The search is among 13 crystals that contain rhenium. The target is an effective hole mass of 1.54 mₑ, within 0.06 mₑ. Calculations are made singly, with PBEsol in VASP 6.6.1.

Earlier work provides band gap for each candidate, as listed in the following table.

| candidate | structure | band gap (eV) |
|---|---|---|
| Cs2ReCl6 | Fm-3m | 0.9 |
| AuReO4 | I4_1/a | 0.8 |
| Sc2ReO5 | P4/n | 0.7 |
| La2ReO5 | P4/n | 0.8 |
| CuReO4 | Fd-3m | 1.8 |
| NaReO4 | I4_1/a | 3.5 |
| Na2ReCl6 | Fm-3m | 0.6 |
| CsReS4 | I4_1/amd | 0.9 |
| K2ReCl6 | Fm-3m | 0.7 |
| NaInRe2O8 | I-4 | 1.7 |
| Sr3ReH7 | P6_3/mmc | 0.8 |
| Y2ReO5 | P4/n | 0.8 |
| NaReO4 | I4_1/amd | 3.9 |

Earlier results for crystals that contain rhenium show that those with a larger band gap mostly have a larger effective hole mass. This is used to guide the choice. First, Cs2ReCl6 is calculated. The result is 2.49 mₑ. The value is too high. The next candidate, Sc2ReO5, has a smaller band gap (0.7 eV). For it, 1.67 mₑ is obtained. This is too high. So a crystal with a smaller band gap is taken next: Na2ReCl6, with 0.6 eV. It gives 1.49 mₑ. The crystal sought has therefore been found.